**Searching among crystals that contain indium for a target formation energy**

To find the crystal among 16 crystals that contain indium whose formation energy is -0.874 eV/atom, within 0.040 eV/atom, the candidates were calculated one by one with GPAW at the PBEsol level. Each candidate is listed below together with its mean atomic mass, which was known in advance.

| candidate | mean atomic mass (u) |
|---|---|
| InCuSe2 (P3m1) | 84.08 |
| CaIn (I4/mmm) | 77.45 |
| InCoNi2Bi (P3m1) | 100.02 |
| AlGaInP3 (P3m1) | 50.74 |
| Al3InCd2Se8 (C2) | 75.17 |
| AlIn4BBi4P2 (C222) | 116.24 |
| Sc3InO6 (Cm) | 34.57 |
| AlIn (Pm) | 70.90 |
| Na2InPb (F-43m) | 92.00 |
| In2Cu (antifluorite) | 97.73 |
| YInN2 (Cm) | 57.94 |
| Al2In3As5 (Imm2) | 77.30 |
| InCu2Sn (P4/mmm) | 90.16 |
| MgIn2 (C2/m) | 84.65 |
| ZrZn2In (P4/mmm) | 84.20 |
| In2CdS4 (Aem2) | 67.18 |

Among crystals that contain indium, previous results suggest that when the mean atomic mass is higher, the formation energy is mostly higher too, so this relation was used to select candidates.

The first calculation was done for AlIn4BBi4P2, and the result is 0.171 eV/atom. As this is too high, a crystal with a lower mean atomic mass was needed, so InCu2Sn (mean atomic mass of 90.16 u) came next and gave 0.159 eV/atom. This is too high, so the next candidate should have a lower mean atomic mass: In2CdS4, with a mean atomic mass of 67.18 u, which gives -0.594 eV/atom. A linear estimate from the last two results places the target near a mean atomic mass of 58.63 u. Among the candidates left, YInN2 is closest at 57.94 u, and its result is -0.861 eV/atom. As this falls within the allowed deviation from -0.874 eV/atom, this crystal is the one that was sought, and the search stopped here.